### A search among crystals that contain silicon for a given band gap

Which of 10 crystals that contain silicon reaches a band gap of 1.93 eV, within 0.20 eV? Each candidate is calculated in turn with LDA in GPAW 26.7.0. The crystal structures had been relaxed beforehand with PBEsol.

Each candidate's mean atomic mass, known beforehand, is given below.

| candidate | structure | mean atomic mass (u) |
|---|---|---|
| Si5Ge4C | Imm2 | 44 |
| MgSiO3 | C2/m | 20 |
| TaSiC2 | P6_3mc | 58 |
| Zr3Si3N8 | P-6 | 34 |
| TiCoSi | P-62m | 45 |
| BaSi2 | P6/mmm | 64 |
| SiO2 | I4_1/amd | 20 |
| HfSiSn2O8 | Immm | 48 |
| Zr2SiGeO8 | P3 | 34 |
| LaMnSi2 | Cmcm | 63 |

The choice is guided by earlier results for crystals that contain silicon, in which the band gap is mostly smaller where the mean atomic mass is higher. Starting with LaMnSi2, the result is 0.00 eV. Since the result is too low, HfSiSn2O8 is taken next, with its lower mean atomic mass of 48 u. It gives 2.03 eV. The crystal sought is thus found, its value meeting the target of 1.93 eV within the tolerance.